# MgCd2O3 (P-3m1): determination of the biaxial strain in the (0001) plane required for a specified mean nearest-neighbour distance

We require the biaxial strain in the (0001) plane that brings the mean nearest-neighbour distance of MgCd2O3 (P-3m1) to 2.2371 Å (tolerance 0.0020 Å). Runs were made with Quantum ESPRESSO 7.5 at the PBEsol level. Only the settings -2, -1, 0, +1 and +2 % are available for calculation.

The initial run was made at 0 % and gave 2.2460 Å.

The value so far is too high. Since stretching a crystal usually moves its atoms apart, the next setting is -1 %, on the side this indicates. It gives 2.2366 Å.

The target is met at -1 %, with 2.2366 Å. The search took two runs.